Which of these 8 films that contain lutetium has an electron affinity of 3.5 eV, within 0.1 eV? We find out by running LDA in VASP on one candidate at a time.

We know the mean nearest-neighbour distance of every candidate from earlier calculations. The table shows them.

```
candidate       crystal structure                    film  mean nearest-neighbour distance (Å)
LaLuN2(110)                P4/mmm                   5.0 Å                               2.2459
LaLuO3(100)                  Pnma                   5.9 Å                               2.1239
LuScAl2N4(110)                  –  8 Å, Lu at the surface                               2.0416
LuScAlN3(010)                Imm2                   9.0 Å                               2.1179
LuAl3O6(0001)                   –  9 Å, Lu at the surface                               1.8408
LuYN2(110)                 P4/mmm                   9.5 Å                               2.2831
LuPtBi(110)          half-Heusler                   9.2 Å                               2.7440
LuScO3(11-20)                P3m1                   5.1 Å                               2.0034
```

Among films that contain lutetium, a larger mean nearest-neighbour distance mostly goes with a larger electron affinity, judging by earlier results. That guides our choice here.

We begin with LuPtBi(110) and get 3.9 eV. That lands too high. We choose LuYN2(110), which has a smaller mean nearest-neighbour distance of 2.2831 Å, and get 3.4 eV. So this is the crystal we are looking for, and we stop after two runs.